## Films that contain manganese: selection by net spin moment per atom

Task: find which of 9 films that contain manganese has a net spin moment per atom of 1.260 μB, within 0.050 μB. The net spin moment per atom is calculated for one candidate at a time with r2SCAN in VASP. Prior to these calculations, all structures had been relaxed with PBEsol. The candidates and their densities of states near the Fermi level, as obtained in earlier calculations, are listed here.

| candidate | crystal structure | film | DOS within 0.2 eV of the Fermi level (states/eV per atom) |
|---|---|---|---|
| MnPdGe(10-10) | P-62m | 16.3 Å | 0.355 |
| MnFeCo(100) | I4mm | 7.0 Å | 0.735 |
| MnAl(101) | P4/mmm | 8.5 Å | 0.553 |
| MnAs(001) | Pnma | 11.9 Å | 0.516 |
| MnGaCo2(110) | Heusler | 6.0 Å | 0.889 |
| MnFeNi2(001) | – | 8 Å, Mn at the surface | 0.619 |
| CaMn2P2(11-20) | P-3m1 | 5.6 Å | 0.549 |
| Mn3Ge(0001) | P6_3/mmc | 8.2 Å | 0.726 |
| MnFe3NiPt(110) | P4mm | 3.6 Å | 0.834 |

In earlier results for films that contain manganese, densities of states near the Fermi level and net spin moments per atom mostly moved in the same direction: a higher density of states near the Fermi level, a larger net spin moment per atom. This trend guides the selection here. First candidate: MnAs(001). Calculated net spin moment per atom: 1.345 μB. Too high. Moving to a lower density of states near the Fermi level, MnPdGe(10-10) (0.355 states/eV per atom) is calculated and yields 1.236 μB. That matches the target of 1.260 μB, so this crystal is the one sought. The search is complete after two runs.